The question here is at which biaxial strain in the (0001) plane the density of Sr2Zn5Ag5 (P6mm) reaches 6.880 g/cm³, to within 0.008 g/cm³. We answer it with PBE calculations in GPAW 26.7.0. Only the settings 0, +0.5, +1 and +1.5 % are available for runs.

Starting at 0 %, the result is 6.947 g/cm³.

As stretching a crystal usually lowers its density, and the result so far is too high, +0.5 % is tried next. It yields 6.900 g/cm³.

The result moved towards the target without reaching it, so +1 %, further along, is next. It yields 6.858 g/cm³.

No setting meets the tolerance. The target of 6.880 g/cm³ lies between the results for +0.5 % and +1 %, which are neighbours among the available settings, but neither is close enough. The nearer of the two is +0.5 %, at 6.900 g/cm³. A straight line between the two results reaches the target at about +0.74 %.